Target: a density of 8.53 g/cm³ for GePbC2 (P-4m2), with a tolerance of 0.01 g/cm³. We vary the strain along [110] under uniaxial stress and calculate each case with r2SCAN in VASP. Only -2, -1, 0, +1 and +2 % are possible settings for a run here.

Run one, at 0 %: 8.46 g/cm³. The value so far is too low. Since stretching a crystal usually lowers its density, the next setting to try is −1 %, and it gives 8.50 g/cm³.

Fit a straight line to the last two results and the target lands at roughly −1.8 %. At −2 %, the nearest setting, we get 8.53 g/cm³. That is within the tolerance, so the search stops here.

The following table puts the runs described above side by side, in the sequence they were made.

| strain (%) | density (g/cm³) |
|---|---|
| 0 | 8.46 |
| −1 | 8.50 |
| −2 | 8.53 |